We want the strain along [0001] under uniaxial stress at which Ga2O3 (R-3) has a band gap of 5.173 eV, to within 0.007 eV, and we find it with PBE0@PBE calculations in GPAW. The atomic positions and cell shapes come from an earlier relaxation with PBEsol. Results can be obtained for -1.2, 0, +1.2 and +2.4 % and nothing in between.

We start at 0 % and get 5.152 eV.
The value is below the target, and it is not yet clear which way the setting should change. At −1.2 % the result is 5.186 eV.
The target of 5.173 eV turns out to lie in a gap between two neighbouring settings, −1.2 % and 0 %. Neither result is within the tolerance, so no setting qualifies. The closer one is −1.2 %, with 5.186 eV, and a straight-line estimate between them places the target at about −0.7 %.